### In search of the right strain along [0001] under uniaxial stress: the transverse strain of RbLuSe2 (R-3m)

At which strain along [0001] under uniaxial stress does the transverse strain of RbLuSe2 (R-3m) reach 0.4 %, within 0.1 %? Calculations with PBEsol in CP2K 2026.2 are used to answer this question. Within this study, a crystal can be computed at -3, -1.5, +1.5 and +3 % only.

At +1.5 %, the starting point, the calculation returns -0.3 %. It is well established that a crystal that is stretched in one direction usually shrinks across it. As the current result was too low, the setting -3 % was the sensible next choice, and it returned 0.8 %. A straight line through the last two runs reaches the target at about -1.4 %. The nearest available setting is -1.5 %, which gives 0.4 %. With this result inside the tolerance, the search is complete after three runs.